Here we're looking for the pressure that gives AlHO2 (Cmc2_1) a band gap of 5.51 eV, within 0.02 eV. The calculations are done with PBEsol in the unnamed code. We can only run it at -2, 0, 0.3, 0.7, 1.5, 3, 5 and 10 GPa, so those are the settings to pick from.

Starting at 0 GPa, we get 5.40 eV. That's too low, and from one run we can't tell which way to go, so we try 3 GPa. It gives 5.61 eV. A straight line through the last two runs hits the target at about 1.57 GPa. The nearest setting we can use is 1.5 GPa, which gives 5.51 eV. This is close enough to 5.51 eV, within the tolerance, so the search is done after three runs.

For reference, this is the full list of runs, kept in the order we ran them.

```
pressure (GPa)  band gap (eV)
0                        5.40
3                        5.61
1.5                      5.51
```